We want a crystal with a volume per atom of 13.46 Å³, give or take 0.70 Å³, from a set of 13 crystals that contain indium. Each candidate gets its own rev-vdW-DF2 calculation in CP2K. For guidance, here is the known mean atomic mass of each candidate.

\begin{tabular}{lrr}
\hline
candidate & structure & mean atomic mass (u) \\
\hline
Al3InAs4 & P2/m & 62 \\
LuIn3 & Cu3Au type & 130 \\
InN & NiAs type & 64 \\
Sc3InN4 & C2/m & 38 \\
ZnIn2Ag & Heusler & 101 \\
Ga2In2Sb3As & R3m & 101 \\
GaIn2N3 & I4/mmm & 57 \\
LaIn3 & Cu3Au type & 121 \\
In2AuSn2Sb & R3m & 131 \\
YInN2 & R-3m & 58 \\
TaInSe4 & P-6m2 & 102 \\
NaInBr4 & R-3m & 76 \\
GaInP2 & P-4m2 & 62 \\
\hline
\end{tabular}

For crystals that contain indium, the mean atomic mass and the volume per atom have mostly risen together in earlier results. So we pick candidates with that in mind.

The first candidate is Al3InAs4. Its volume per atom comes out at 20.25 Å³. The result is too high. We move to Sc3InN4, whose mean atomic mass is lower at 38 u, and get 11.78 Å³. The result is too low. We move to GaIn2N3, whose mean atomic mass is higher at 57 u, and get 12.14 Å³. The last result sits below the target. Next comes YInN2, with its higher mean atomic mass of 58 u, and it gives 13.84 Å³. This is the one. No further candidates are needed.